Reaching a set mean nearest-neighbour distance in Sr3ZrTi2O9 (P4/mmm) by changing the biaxial strain in the (001) plane

For Sr3ZrTi2O9 (P4/mmm), which biaxial strain in the (001) plane brings the mean nearest-neighbour distance to 2.141 Å, within 0.001 Å? We calculate it with rigid-ion Morse, using LAMMPS. Only 0, +0.8, +1.6 and +2.4 % are possible settings for a run here.

The first run, at 0 %, gives 2.137 Å. We are too low at the moment. We know that stretching a crystal usually moves its atoms apart. That points to +1.6 %, which gives 2.146 Å. Fit a straight line to the last two results and the target lands at roughly +0.71 %. At +0.8 %, the nearest setting, we get 2.141 Å. The result matches 2.141 Å within the tolerance, which ends the search after three runs.

The table below lists every run described above, in the order they were made.

\begin{tabular}{lr}
\hline
strain (\%) & mean nearest-neighbour distance (Å) \\
\hline
0 & 2.137 \\
1.6 & 2.146 \\
0.8 & 2.141 \\
\hline
\end{tabular}